**Finding the share of In replaced by Zn at which In4Se3S (Pm-3m) reaches a chosen mean nearest-neighbour distance**

This part asks at which share of In replaced by Zn the mean nearest-neighbour distance of In4Se3S (Pm-3m) comes to 2.833 Å, with a tolerance of 0.010 Å. To answer this, calculations were run with r2SCAN in the unnamed plane-wave code. No settings other than 0, 25, 50, 75 and 100 % can be used in the calculations.

The search starts at 75 %, where the result is 2.667 Å. Because the result is too low and the direction is not yet known, a second run is made at 50 %. This gives 2.765 Å.

Drawing a straight line through the last two results puts the target at about 33 %. The closest available setting is 25 %, and there the value is 2.837 Å. Since this lies within the tolerance, no further runs are needed.